It was to be found at which biaxial strain in the (0001) plane the volume per atom of ZnIn5 (R32) comes to 25.042 Å³, within 0.020 Å³. For this, calculations were run with r2SCAN in VASP. Runs can only be carried out at the following settings: -0.5, 0, +0.5 and +1 %.

A value of 24.745 Å³ was obtained from the first run, at 0 %. The run so far gave a value that is too low, and stretching a crystal usually gives it more volume. This points towards +0.5 %, which was run next and gave 24.880 Å³.

A straight line through the last two runs reaches the target at about +1.10 %. The nearest available setting, +1 %, was run next and gave 25.031 Å³. At +1 %, the value of 25.031 Å³ meets the target. The search took three runs.

Below, each of the runs is listed in the order in which it was done.

| strain (%) | volume per atom (Å³) |
|---|---|
| 0 | 24.745 |
| 0.5 | 24.880 |
| 1 | 25.031 |